**Search among crystals of space group Cm for a prescribed Young's modulus**

Which of 9 crystals of space group Cm has a Young's modulus of 126.70 GPa within 2.00 GPa? To answer this, the Young's modulus was calculated candidate by candidate using PBEsol in the unnamed code.

The candidates and their mean nearest-neighbour distances, as obtained in earlier calculations, are as follows.

```
candidate	mean nearest-neighbour distance (Å)
CaMg3Se4	2.5904
Al3Ga5As4P4	2.3832
Al2Ga2SbAs2P	2.4321
Ga3InO6	1.8800
Si7Ge4Pb	2.3903
Al6SbAs4P	2.4379
B2PN	1.6821
Al2GaInSb2AsP	2.4898
Al6SbAsP4	2.3964
```

Within crystals of space group Cm, earlier results link a larger mean nearest-neighbour distance to a lower Young's modulus in most cases. The candidates were chosen on this basis. For Al3Ga5As4P4, the first candidate, the calculated Young's modulus is 114.29 GPa. Since the value falls short of the target, Ga3InO6 was taken next because of its smaller mean nearest-neighbour distance of 1.8800 Å. The result is 125.89 GPa. This crystal meets the criterion, and the search stops here.